Selecting among crystals that contain vanadium a crystal with a prescribed linear thermal expansion coefficient at 300 K

Among 13 crystals that contain vanadium, one is sought whose linear thermal expansion coefficient at 300 K equals 6.5 ×10⁻⁶/K within 0.1 ×10⁻⁶/K. The candidates are calculated one after the other with PBEsol in VASP 6.6.1.

The formation energy of each candidate is known from earlier calculations and is listed below.

| candidate | structure | formation energy (eV/atom) |
|---|---|---|
| NbV | CsCl type | 0.05 |
| V3Sn | Pm-3n | −0.12 |
| VFeSb | half-Heusler | −0.27 |
| VNi3 | I4/mmm | −0.27 |
| VC | rock salt | −0.53 |
| V3Mo | Fm-3m | −0.07 |
| VMn | CsCl type | −0.33 |
| V3Co | Pm-3n | −0.22 |
| V3Pt | Pm-3n | −0.45 |
| VGaNi2 | Heusler | −0.32 |
| Lu2VAsO8 | I-4m2 | −2.74 |
| VInFe2 | Heusler | 0.03 |
| V3Si | Pm-3n | −0.52 |

Among crystals that contain vanadium, a higher formation energy has in earlier results mostly gone with a larger linear thermal expansion coefficient at 300 K, and the search is guided accordingly.

For VInFe2, the first candidate, the calculation gives 9.7 ×10⁻⁶/K.

As the value exceeds the target, the next candidate should have a lower formation energy. This is VC, at −0.53 eV/atom, which gives 6.6 ×10⁻⁶/K.

The search is thus complete: this crystal meets the requirement within the tolerance.